The band gap of GaP (zinc blende) should reach 1.325 eV, within 0.010 eV. The shear strain between [001] and [110] needed for this is found by optB88-vdW calculations in CP2K 2026.2. The available settings are limited to 0, +1.5, +3 and +4.5 %.

At +1.5 %, the first run yields 1.287 eV. The result falls short of the target, but one run cannot show the direction. A second run, at +4.5 %, yields 1.035 eV.

The wrong direction was taken. On the other side, 0 % gives 1.346 eV. No available setting reaches the target of 1.325 eV within tolerance. The results for the neighbouring settings 0 % and +1.5 % bracket it, but neither is close enough. The closest is 0 %, with 1.346 eV, and a straight line between the two results reaches the target at about +0.5 %.